# Tuning the lattice parameter c of AlInP2 (R3m) through the pressure

At which pressure does the lattice parameter c of AlInP2 (R3m) come to 19.83 Å, within 0.01 Å? This is answered with calculations using GFN1-xTB in tblite 0.8.0. The choice is limited to 0, 0.5, 1 and 2 GPa, because runs were possible only at these settings.

A first run at 0 GPa results in 19.92 Å.

Up to this point the value was too high. It is known that pressure usually shortens the lattice parameters, so the search moved to 1 GPa and obtained 19.83 Å. The difference from the target is within the tolerance, and the search was complete after two runs.